### Volume per atom of LiNbO3 (R3c) as a function of biaxial strain in the (0001) plane

We look for the biaxial strain in the (0001) plane that brings the volume per atom of LiNbO3 (R3c) to 10.724 Å³ (tolerance 0.020 Å³), calculating with PBE in SIESTA. Settings available for runs: -1.5, -0.75, 0, +0.75 and +1.5 %. Intermediate values are not covered.

We start at 0 % and obtain 10.966 Å³. Stretching a crystal usually gives it more volume. With the value so far too high, the search continues at −0.75 %, which yields 10.848 Å³.

A straight line through the last two runs reaches the target at about −1.54 %. The nearest available setting is −1.5 %, which gives 10.734 Å³. The result lies within the tolerance, and the search ends after three runs.

For reference, the runs described above are listed here in order of execution.

```
strain (%)  volume per atom (Å³)
0                         10.966
−0.75                     10.848
−1.5                      10.734
```